# Which of the crystals with the antifluorite structure reaches the wanted maximum zone-centre phonon frequency without LO shift?

We calculate the maximum zone-centre phonon frequency without LO shift of 10 crystals with the antifluorite structure one by one with AM05 in SIESTA until one reaches 264.4 cm⁻¹ within 6.0 cm⁻¹. The following table gives the known mean atomic mass for each candidate.

| candidate | mean atomic mass (u) |
|---|---|
| Mg2Sn | 55.77 |
| In2Au | 142.20 |
| In2Ni | 96.11 |
| In2Ag | 112.50 |
| V2Ni | 53.53 |
| Mg2Pb | 85.27 |
| Mg2Si | 25.56 |
| In2Cu | 97.73 |
| Mg2Ge | 40.41 |
| Al2Pt | 83.01 |

Among crystals with the antifluorite structure, a higher mean atomic mass mostly goes with a lower maximum zone-centre phonon frequency without LO shift, according to earlier results. The search uses this to pick candidates.

Our first calculation, for In2Cu, yields a maximum zone-centre phonon frequency without LO shift of 168.5 cm⁻¹.

Too low. We therefore turn to Mg2Ge, whose mean atomic mass is lower at 40.41 u, and obtain 267.9 cm⁻¹.

This crystal meets the criterion, and the search closes.